# Finding the pressure that gives HfWTeS3 (P3m1) a chosen change in volume per atom

At which pressure does the change in volume per atom of HfWTeS3 (P3m1) reach −1.100 %, within 0.100 %? We answer this with PBE+D3(BJ) calculations in GPAW 26.7.0. The calculations cover only the settings 0.5, 1, 1.5 and 2 GPa.

A first calculation at 1.5 GPa returns −3.188 %. We are below the target but cannot yet tell which way to move, so we calculate at 1 GPa as well. This gives −2.222 %. A straight line through the two latest runs meets the target near 0.42 GPa. The closest setting on offer is 0.5 GPa. It returns −1.162 %. Here the result reaches the target of −1.100 % within the tolerance, and the search ends.

For reference, the next table gathers all of these runs in the sequence in which they were performed.

| pressure (GPa) | change in volume (%) |
|---|---|
| 1.5 | −3.188 |
| 1 | −2.222 |
| 0.5 | −1.162 |